At which biaxial strain in the (100) plane does the in-plane stress of HfPdSe4 (P2/m) come to 1.39 GPa, within 0.30 GPa? This is determined from rev-vdW-DF2 calculations carried out in VASP. Runs can be performed at -3, -1.5, +1.5 and +3 % and at no other settings.

The search begins at -1.5 %, where the value is -1.33 GPa. The current value is too low. It is known that more stretching needs more tensile stress. The search therefore moves to +1.5 %, which yields 1.41 GPa. With this result inside the tolerance, the search ends. From interpolation between the calculated points, a value of exactly 1.39 GPa corresponds to about +1.48 %.